I looked for a mean nearest-neighbour distance of 2.516 Å, within 0.020 Å, among 9 crystals of space group Pmm2 that contain selenium. Each candidate was calculated in turn, using PBE+D3(BJ) in VASP 6.6.1.

These are the known mean atomic masses of the candidates:

```
candidate    mean atomic mass (u)
AlAuSeO                        80
HfW3Te2Se6                    122
WMo3Se8                        92
K2InTlSe2O2                    73
AlAuTeSe                      108
AlCuSeO                        46
Zn3HgTe2Se2                   101
ReWMo2Se8                      99
AlAgSeO                        57
```

Among crystals of space group Pmm2 that contain selenium, a higher mean atomic mass mostly goes with a larger mean nearest-neighbour distance. That guides the choice here. First up was AlAuSeO. The result was 2.237 Å. The result was below the target. So I went to a higher mean atomic mass and chose AlAuTeSe (108 u). That gave 2.651 Å. A straight line through the last two results puts the target at a mean atomic mass of about 99 u. Of those left, ReWMo2Se8 comes nearest, at 99 u. It gave 2.522 Å. That matches 2.516 Å within the tolerance. This is the one. It took three runs.